This section seeks, among 11 crystals that contain germanium, a crystal whose minimum direct gap equals 4.675 eV to within 0.200 eV, with each candidate calculated in turn using PBE as implemented in VASP. The crystal structures used in these calculations had previously been relaxed with r2SCAN.

Already known for each candidate is the mean atomic mass, which the following table lists.

| candidate | mean atomic mass (u) |
|---|---|
| SiGeO4 (Fmmm) | 27.5 |
| GeSnTeSe (R3m) | 99.5 |
| Si3GeO8 (P312) | 23.7 |
| SiGe5 (I-4m2) | 65.2 |
| SiGe2 (C2/m) | 57.8 |
| Hf3GeO8 (P312) | 61.3 |
| Si3GeO8 (C2) | 23.7 |
| Li4Cd2GeSnS8 (Pm) | 43.8 |
| Sc2GeTe2Se2 (I-4m2) | 82.2 |
| Si3Ge2Sn (P3m1) | 58.0 |
| SiGeO4 (P321) | 27.5 |

The choice of candidates is guided by earlier results for crystals that contain germanium, in which the minimum direct gap is mostly smaller where the mean atomic mass is higher. The first candidate is Sc2GeTe2Se2, and its minimum direct gap is calculated to be 0.502 eV. Because the value is below the target, SiGeO4 (Fmmm) is tried next, since its mean atomic mass of 27.5 u is lower. It returns 4.175 eV. The result lies below the target, so the next candidate should have a lower mean atomic mass. This is Si3GeO8 (P312), whose mean atomic mass is 23.7 u, and it yields 4.787 eV. This is accordingly the crystal that the search set out to find.